**Crystals that contain germanium selected by their minimum direct gap**

We ask which of 11 crystals that contain germanium has a minimum direct gap of 2.485 eV, within 0.200 eV. The minimum direct gap is calculated with PBEsol in VASP 6.6.1, one candidate at a time. Structural relaxation had been carried out beforehand with PBE, and these structures were used without change.

The table below lists the mean atomic mass of each candidate, which is already known.

| candidate | mean atomic mass (u) |
|---|---|
| GeC2O6 (C2) | 21.41 |
| Si5Ge2C (I-4) | 37.21 |
| SiGeO4 (Cc) | 27.45 |
| GeSnO4 (P2_1/c) | 42.56 |
| Ge3N4 (P31c) | 39.13 |
| Si2Ge (Cm) | 42.93 |
| MgGeO3 (C2/c) | 28.99 |
| Si11Ge (Cm) | 31.80 |
| ZrHfSiGeO8 (Cm) | 41.54 |
| Si13Ge3 (Pm) | 36.44 |
| Si13Ge3 (Cm) | 36.44 |

Earlier results give a useful pointer here: among crystals that contain germanium, those with a higher mean atomic mass tend, in most cases, to have a smaller minimum direct gap. For GeC2O6, the first candidate, the calculated minimum direct gap is 4.441 eV. Being above the target, this result leads us to MgGeO3, which has a higher mean atomic mass of 28.99 u. The calculation returns 2.435 eV. That crystal meets the target within the tolerance, so the search concludes here, having taken two runs.